The search varies the share of Se replaced by S until the ionisation energy of As2Se3 (single layer) matches 5.40 eV within 0.02 eV, using PBEsol in GPAW. The geometries rest on a prior relaxation with PBE, a different method from the one used for the values. Runs are possible at 0, 33.3, 83.3 and 100 % only.

The search begins at 100 %, which yields 5.75 eV. The first result, from a setting at the end of the range, lies above the target. The remaining settings all lie on one side, and the search picks 33.3 % from them. This run returns 5.41 eV. The value falls within the tolerance of the target, which ends the search.